# Finding the share of Hf replaced by Zr that gives CaHfTe3 (Pnma) a target band gap

This section finds the share of Hf replaced by Zr that gives CaHfTe3 (Pnma) a band gap of 0.423 eV. The tolerance is 0.010 eV. r2SCAN calculations in VASP are used. The crystal structures were relaxed beforehand with PBEsol. Runs are possible only at 0, 25, 50, 75 and 100 %.

At 50 %, the first run gives 0.368 eV. The result falls short of the target. With one point the direction is unknown, so we try 75 %, which gives 0.304 eV.

Drawing a straight line through the last two results gives about 29 %. At 25 %, the nearest setting, the result is 0.419 eV. This value is within the tolerance of the target. The search took three runs in total.

The following table gives every run in sequence.

```json
[
  {"share replaced (%)": 50, "band gap (eV)": 0.368},
  {"share replaced (%)": 75, "band gap (eV)": 0.304},
  {"share replaced (%)": 25, "band gap (eV)": 0.419}
]
```